# Matching a wanted electron affinity within single layers

The search covers 11 single layers. Target: an electron affinity of 4.866 eV, within 0.060 eV. Each candidate is calculated in turn, with WC in GPAW. Structure relaxation used a different method: PBEsol. The band gap of every candidate is known from earlier calculations. It is listed below.

```
candidate  band gap (eV)
Ge2SeS              1.06
CrClO               0.71
ZrHfP2ICl           1.08
CdBi2S4             1.02
CdBiSe2Cl           0.72
MnCdCl4             2.07
CdS                 0.75
MoTeSe              1.32
Ge4Se3S             0.94
CrBrO               0.55
WTeSe               1.43
```

Among single layers, a larger band gap mostly goes with a smaller electron affinity. Earlier results show this. The choice of candidate follows it. Candidate one is WTeSe. Result: 3.303 eV. The value lies below the target. A candidate with a smaller band gap is needed. CrClO, at 0.71 eV, gives 4.844 eV. This crystal fits the requirement. No further candidates are needed.